This search looks for the share of Na replaced by Li that brings the band gap of NaS (P-62m) to 0.27 eV within 0.04 eV. All runs use r2SCAN in VASP 6.6.1. The crystal structures used here had been relaxed beforehand with PBEsol. For now, the runs are limited to the settings 0, 33.3, 66.7, 83.3 and 100 %.

At 66.7 %, the first result is 0.51 eV.

The result lies above the target. To find out which way to move, a second run is made at 100 %, giving 0.28 eV.

Here the result falls within the tolerance around the target 0.27 eV, and the search ends.